**The strain along [111] under uniaxial stress that gives BN (zinc blende) a chosen uniaxial stress**

We seek the strain along [111] under uniaxial stress for which the uniaxial stress of BN (zinc blende) equals 15.536 GPa within 3.000 GPa. The calculations are done with LDA using CP2K 2026.2. The set of possible settings was limited to -3, -1.5, +1.5 and +3 %.

The first run, at -1.5 %, gives -15.891 GPa. The value obtained so far is too low. Since more stretching needs more tensile stress, the search moves to +3 %. This run gives 27.690 GPa.

A straight line through the last two runs reaches the target at about +1.7 %. The nearest available setting is +1.5 %. It gives 14.557 GPa. This is close enough to the target value of 15.536 GPa. The search therefore ends.